**Finding the strain along [010] under uniaxial stress that gives ZnCd5Se5S (Cm) the wanted volume per atom**

Our question is this: which strain along [010] under uniaxial stress brings the volume per atom of ZnCd5Se5S (Cm) to 26.337 Å³, to within 0.020 Å³? To find out, we run calculations with Stillinger-Weber in LAMMPS. Only the settings -1.2, 0, +1.2 and +2.4 % can be used for the runs, so we have to pick from this list.

The first run, at -1.2 %, gives 26.170 Å³. Our result is too low, so we need to move the setting. We know that stretching a crystal usually gives it more volume. That points us to +1.2 %, which gives 26.483 Å³. If we draw a straight line through the last two results, it hits the target at about +0.1 %. We run the nearest available setting, 0 %, and get 26.328 Å³. We have hit the target of 26.337 Å³ closely enough, so no more runs are needed. In total the search took three runs.